Using PBE in VASP, the effective hole mass of 9 crystals that contain germanium is calculated one at a time until one comes to 2.111 mₑ, within 0.070 mₑ.

For reference, these are the band gaps of the candidates, known from earlier calculations:

| candidate | structure | band gap (eV) |
|---|---|---|
| HfSi2GeO8 | I-4m2 | 1.3 |
| Zn4SiGeSn2N8 | P1 | 1.1 |
| Hf4Ni4SiGe3 | P-43m | 0.6 |
| TiGeO4 | P-42_1m | 1.5 |
| Li2Al2Si3GeO12 | P1 | 4.5 |
| ZrSi3Ge2N8 | Pm | 2.3 |
| Si2Ge3C5 | Cm | 0.3 |
| ZrSiGeN4 | Pm | 1.9 |
| Si7Ge | Amm2 | 0.5 |

The choice was guided by earlier results for crystals that contain germanium, where those with a larger band gap mostly had a larger effective hole mass.

The first candidate was Hf4Ni4SiGe3, with an effective hole mass of 0.535 mₑ.

The result lies below the target. The next candidate was ZrSi3Ge2N8, with a larger band gap of 2.3 eV, and it gave 1.259 mₑ.

Drawing a straight line through the last two results, the target should lie near a band gap of 4.3 eV. The closest remaining candidate is Li2Al2Si3GeO12 (4.5 eV), which gave 2.165 mₑ.

Since that is close enough to 2.111 mₑ, this crystal is the one the search was meant to find, and the search ends after three runs.